This section asks which of 10 crystals that contain tantalum reaches a formation energy of -0.71 eV/atom, to within 0.10 eV/atom. Candidates are calculated one by one with PBEsol in VASP.

Earlier calculations provide the mean nearest-neighbour distance of the candidates. The following table summarises them.

```
candidate      structure  mean nearest-neighbour distance (Å)
HfTa2NbC4           Pmm2                               2.2252
K3TaNb2O9             Cm                               2.0918
Ta3NbV2N6           P321                               2.0469
Ta3W3N4             P4mm                               2.1702
TaO2              rutile                               2.0093
TaNb2        cubic Laves                               2.8304
ZrTa2MoSi2          Fmm2                               2.6006
Ta3Co3SiGe2        P-62m                               2.4371
ZrTa2NiSi4            Pm                               2.4097
Ta2SiGe             Pmmm                               2.6038
```

The choice of candidates rests on earlier results for crystals that contain tantalum. In these, the formation energy is mostly higher where the mean nearest-neighbour distance is larger.

The search starts with Ta2SiGe, which gives -0.20 eV/atom. Since the result lies above the target, a crystal with a smaller mean nearest-neighbour distance is taken next: Ta3Co3SiGe2, at 2.4371 Å, which gives -0.49 eV/atom. A straight line through the last two results puts the target at a mean nearest-neighbour distance of about 2.3106 Å. Of the crystals left, HfTa2NbC4 comes nearest (2.2252 Å) and gives -0.77 eV/atom. The result meets the target of -0.71 eV/atom within the tolerance. This crystal is the one sought, and the search ends after three runs.